For SiGe (zinc blende), the band gap depends on the thickness of a hydrogen-capped film with (110) faces. The aim is to find the setting that gives 1.811 eV within a tolerance of 0.040 eV, and r2SCANh calculations in the unnamed code are used for this. Before the values were computed, the structures were relaxed with PBE. The settings at which a calculation may be performed are restricted to 5.9, 9.9, 13.9 and 17.8 Å.

At 5.9 Å, the calculation yields 2.269 eV. The first run is made at an extreme setting and yields a value that is too high. The remaining settings all lie on one side of it, so 13.9 Å is chosen next. The result is 1.642 eV. The target is seen to lie between the results at 5.9 Å and 13.9 Å, so 9.9 Å, which lies between them, is tried next. It gives 1.806 eV. This is within the tolerance, and the search is ended.